## The biaxial strain in the (0001) plane at which Al2CuAg (P-6m2) reaches the wanted Fermi velocity

Our aim was to tune the biaxial strain in the (0001) plane until the Fermi velocity of Al2CuAg (P-6m2) came within 0.01 ×10⁵ m/s of 8.82 ×10⁵ m/s. All runs were done in VASP with PBEsol. The calculations could be done at -1.5, -1, -0.5 and 0 % only.

We started at 0 % and got 8.61 ×10⁵ m/s. The value from the first run, at the extreme setting, was too low. With only one direction left to go, we moved on to -0.5 %. This run gave 8.75 ×10⁵ m/s. We moved in the right direction, just not far enough. Going on to -1.5 % gives 8.85 ×10⁵ m/s. From a straight line through the last two runs we expect the target at about -1.20 %. The nearest setting is -1 %, giving 8.82 ×10⁵ m/s. That is within the tolerance, so the search stops here.